Which of 12 films that contain rubidium has an ionisation energy of 7.46 eV, within 0.10 eV? To answer this, we calculated the ionisation energy of the candidates one at a time, with HSE06@PBE in GPAW. Before these calculations, the crystal structures had been relaxed with PBEsol.

Earlier calculations have already given the band gap for every candidate, and these values are collected in the following table.

| candidate | crystal structure | film | band gap (eV) |
|---|---|---|---|
| RbSrCO3F(11-20) | – | 8 Å, O at the surface | 5.230 |
| RbF(001) | rock salt | 16.8 Å | 6.805 |
| Rb2Se3(110) | Cmc2_1 | 18.7 Å | 1.596 |
| Rb2CaH4(001) | I4/mmm | 14.6 Å | 4.157 |
| RbAuTe(001) | Pmma | 21.6 Å | 1.354 |
| Rb4PdPtC4(010) | C2/m | 5.3 Å | 1.458 |
| RbNaLi2O2(100) | Pmn2_1 | 3.4 Å | 2.850 |
| RbAuO2(100) | Cmcm | 7.1 Å | 2.638 |
| Rb4HCl3(110) | P4/mmm | 12.9 Å | 3.870 |
| RbBSe3(010) | P2_1/c | 18.4 Å | 2.564 |
| CsRbO2(100) | Imm2 | 4.2 Å | 2.418 |
| RbTlTe(010) | Pnma | 10.2 Å | 1.831 |

Earlier results for films that contain rubidium show that those with a larger band gap mostly also have a higher ionisation energy, and this was used to guide the choice of candidates. The first candidate was Rb2CaH4(001), whose ionisation energy came out as 4.79 eV. As that fell short of the target, RbF(001) followed, a crystal with a larger band gap (6.805 eV), and it gave 7.45 eV. That matches the target of 7.46 eV, and the search was complete.